The aim is to find, among 10 crystals that contain antimony, a crystal whose volume per atom is 30.7 Å³ within 0.6 Å³. We use PBE in the unnamed code and calculate one candidate at a time.

We already know the mean atomic mass of all candidates. It is listed here.

```
candidate           mean atomic mass (u)
CsZnSbO3 (R3m)                      61.3
LaMg6Sb (Amm2)                      50.8
InSb5 (P4/mmm)                     120.6
Sb2As3 (R-3c)                       93.7
BaSrInSbO6 (F-43m)                  55.8
AuSb (CsCl type)                   159.4
Zn2SbO4 (P4/mmm)                    45.2
Sn2Sb3Te2 (R-3m)                   122.6
In5Sb3As2 (Pm)                     108.9
ZnSb2O (P6/mmm)                     81.2
```

Earlier work on crystals that contain antimony shows that their volumes per atom mostly grow with their mean atomic masses, so the mean atomic mass of a candidate is a fair guide to its volume per atom. First we calculate ZnSb2O and obtain 22.7 Å³. Since the value is too low, we move to In5Sb3As2, which has a higher mean atomic mass (108.9 u). The result is 26.9 Å³. A straight line through the last two results puts the target at a mean atomic mass of about 134.0 u. Of the crystals left, Sn2Sb3Te2 comes nearest, at 122.6 u, and gives 31.0 Å³. The search ends here, since this crystal is the one sought.